## The lattice parameter a of Al2FeIr (Heusler) as a function of share of Al replaced by Zn, and where it meets the target

For Al2FeIr (Heusler), we look for the share of Al replaced by Zn that brings the lattice parameter a to 5.9031 Å, allowing a tolerance of 0.0020 Å. Each run is a calculation with PET-OMat-S in UPET 0.3.1. It is worth stating the constraint explicitly: the only settings available for runs are 0, 6.25, 12.5 and 25 %.

The first run, at 12.5 %, gives 5.9091 Å. That is too high, and from one run we cannot tell which way to go. So we try 0 % as well, which gives 5.8965 Å. If we draw a straight line through the last two points, it meets the target near 6.5 %. We take 6.25 %, the closest setting we have, and obtain 5.9018 Å. With this the target of 5.9031 Å is reached within the tolerance, and the search ends after three runs.